Using SevenNet-0+D3(BJ) in SevenNet, we search for the biaxial strain in the (0001) plane that gives MgTiBi2O6 (R-3) a volume per atom of 12.608 Å³, within 0.050 Å³. Calculations were possible only at -3, -1.5, 0, +1.5 and +3 %.

At -3 %, the first calculation gives 11.835 Å³. The value so far is too low. Since stretching a crystal usually gives it more volume, the next setting should lie on the side that corrects this, so we try 0 %, which gives 12.342 Å³. A straight line through the last two runs reaches the target at about +1.6 %. The nearest available setting is +1.5 %, which gives 12.623 Å³. That is close enough to the target of 12.608 Å³, and the search stops after three runs.